The task is to pick from 15 crystals that contain hafnium one whose minimum direct gap is 3.629 eV, to within 0.100 eV. I run PBE calculations in Quantum ESPRESSO for one candidate after another.

I start from the mean nearest-neighbour distances found in earlier calculations, listed here for each candidate.

| candidate | structure | mean nearest-neighbour distance (Å) |
|---|---|---|
| HfPbSO2 | P4/mmm | 2.34 |
| Sr2HfPbO6 | C2/m | 2.18 |
| BaSc2HfO6 | P4/mmm | 2.15 |
| HfTi2GeO8 | P422 | 1.93 |
| Zr2HfTiS8 | C222 | 2.48 |
| HfMoO5 | I4mm | 1.87 |
| Zr3HfS8 | P-43m | 2.55 |
| Zr2HfTiS8 | P-4m2 | 2.52 |
| Mg2ZrHfO6 | P4/mmm | 2.21 |
| Sr2HfTiO6 | Pmm2 | 2.10 |
| HfO2 | rutile | 2.10 |
| Hf2SnO6 | Immm | 2.20 |
| Hf2Si2SO7 | Cm | 1.76 |
| ZrHf2SiO8 | Pmm2 | 1.98 |
| LiHf2AlO6 | Pmm2 | 1.97 |

In earlier results for crystals that contain hafnium, the minimum direct gap is mostly smaller when the mean nearest-neighbour distance is larger. This tells me which candidate to try.

For HfPbSO2, my first candidate, I obtain 1.568 eV. Since that falls short, I pick HfTi2GeO8, with the smaller mean nearest-neighbour distance of 1.93 Å. Its result is 0.503 eV. The value for HfTi2GeO8 moved the wrong way. The mean nearest-neighbour distance is clearly not the only thing that counts, and I continue. To bring the value up I need a smaller mean nearest-neighbour distance, so I calculate Hf2Si2SO7 (1.76 Å) and find 3.689 eV. This crystal is the answer, and I need no further candidates.